At which biaxial strain in the (010) plane does the strain normal to the plane of Pb2TeSe (Pm) reach 2.04 %, within 0.20 %? We answer this with PBE calculations in VASP 6.6.1. The calculations are limited to a fixed set of settings, namely -3, -1.5, +1.5 and +3 %.

The first run, at -1.5 %, gives 1.04 %.

It is well established that a crystal that is stretched in a plane usually gets thinner across it. With the current value too low, the sensible next choice is -3 %, and it yields 2.12 %.

This is close enough to the target of 2.04 %, within the tolerance, and the search ends after two runs.

By interpolation between the runs, 2.04 % itself corresponds to about -2.89 %.